The aim is to find the pressure at which FeGe2 (I4/mcm) has a maximum atomic spin moment of 1.206 μB, to within 0.010 μB. The runs use PBEsol in FLEUR MaX-R8.1. Only the settings 0, 5, 10 and 20 GPa are available, so the search is limited to these values.

The first run, at 0 GPa, gives 1.283 μB.

The value from the first run, made at the extreme setting, is too high. With only one direction left, we take 10 GPa next. The result is 1.152 μB.

A linear estimate based on the last two runs gives 5.9 GPa. Next is 5 GPa, the closest available setting, with a result of 1.212 μB.

This is within the tolerance, so the search ends here.